At which biaxial strain in the (001) plane does InP (zinc blende) reach a strain normal to the plane of -1.166 %, within 0.200 %? We answer that by running PBE calculations in CP2K 2026.2. The runs are limited to -2, -1, +1 and +2 %, with nothing in between.

Starting at -2 %, we get 2.086 %.

So far the result is too high. The physics helps here: a crystal that is stretched in a plane usually gets thinner across it. Following that, we pick +1 %, which comes out at -1.064 %. That's within the tolerance of the target, so we can stop here.